### Searching crystals that contain iridium for a target density

Using PBE in CP2K 2026.2, we calculate the density of 13 crystals that contain iridium one at a time until one lies within 0.300 g/cm³ of 7.380 g/cm³. Each candidate's mean atomic mass is already available. The table lists it.

```
candidate	mean atomic mass (u)
Al4CuIr (Cmmm)	60.62
LaIrSi3 (I4mm)	83.08
Ir4SiGe (R-3m)	144.93
RhIr3O8 (Cmmm)	67.30
IrWO6 (P4/mmm)	59.01
NiIrSiGe (Pmn2_1)	87.91
IrRuSiGe (Pmn2_1)	98.50
TiIrGe2 (Pmn2_1)	96.34
LaIr2As2 (P4/nmm)	134.64
IrMoGe (P4/nmm)	120.27
AuIr (WC type)	194.59
TiIr2WO8 (Immm)	62.01
NiPtIr2Si4 (Pm)	93.82
```

Earlier results for crystals that contain iridium suggest a rule. Those with a higher mean atomic mass mostly show a higher density, and this steers the choice. We start with RhIr3O8 and obtain a density of 10.338 g/cm³. This is too high, so the next candidate has a lower mean atomic mass: IrWO6, with 59.01 u. It gives 7.252 g/cm³. This crystal meets the target of 7.380 g/cm³, and the search stops here.